Among 9 crystals that contain antimony, we seek one whose effective electron mass is 0.372 mₑ, to within 0.010 mₑ. Each candidate is calculated in turn with PBE+D3(BJ), using VASP. The structures on which these results rest had been relaxed with PBEsol beforehand. The table below lists the band gap of the candidates, as obtained in earlier calculations.

| candidate | band gap (eV) |
|---|---|
| AlIn2Sb2P (Cm) | 0.35 |
| GaBSbAs (R3m) | 0.62 |
| Al3Sb2P (Imm2) | 0.86 |
| AlGa4SbAs4 (I-4m2) | 0.42 |
| SrCdSbF (P4/nmm) | 0.75 |
| Al2GaSb2As (Cm) | 0.36 |
| BiSbO4 (P2_1/c) | 1.59 |
| Al3SbAsP (Pmm2) | 0.69 |
| Al2InSbAs2 (Imm2) | 0.62 |

Earlier results for crystals that contain antimony show that those with a larger band gap mostly have a larger effective electron mass as well. This guides the choice of the next candidate.

Starting with AlIn2Sb2P, we obtain 0.042 mₑ. As the result is too low, we proceed to Al3Sb2P, whose band gap of 0.86 eV is larger. The calculation gives 0.371 mₑ. The value is within the tolerance of the target, and this crystal is the one sought.